RbKIBr (P4/mmm): adjusting the biaxial strain in the (110) plane to obtain a set strain normal to the plane

This search looked for the biaxial strain in the (110) plane that gave RbKIBr (P4/mmm) a strain normal to the plane of 0.214 %, within 0.040 %. The strain normal to the plane was calculated with PBEsol, using VASP. For this question, the available settings were -1.6, -0.8, +0.8 and +1.6 %, and each run used one of these values.

The search began at +1.6 %, with a result of -0.373 %.

At this point the value was too low. From physics, a crystal that is stretched in a plane usually gets thinner across it. Following this, -0.8 % was run next and gave 0.190 %. The result was within the tolerance, and the search ended here after two runs.